The aim was to find which of 10 crystals of space group I4mm that contain nitrogen had a band gap of 0.29 eV, within 0.02 eV. The band gap was calculated with PBEsol in Quantum ESPRESSO for one candidate at a time. For each candidate, the volume per atom obtained in earlier calculations is listed in the table that follows.

```
candidate   volume per atom (Å³)
YScAlN3                   11.655
ZrTiVN3                   10.029
YScInN3                   12.748
HfTiN2O                   15.517
Y2Sc2InN5                 12.789
ZrCr2CN2                   9.847
YScGaN3                   12.022
Zr4Hf3C2N5                11.885
YScBN3                    11.681
Ti2VC2N                    9.299
```

For crystals of space group I4mm that contain nitrogen, previous results indicated that the volume per atom and the band gap mostly rose together, those with a larger volume per atom having a larger band gap. This informed the selection.

1. ZrCr2CN2 was calculated first, and its band gap was found to be 0.00 eV.
2. To raise the result, a candidate with a larger volume per atom was selected, namely YScAlN3 (11.655 Å³). It gave 0.28 eV.

The value agreed with the target of 0.29 eV, so this crystal was taken as the one sought.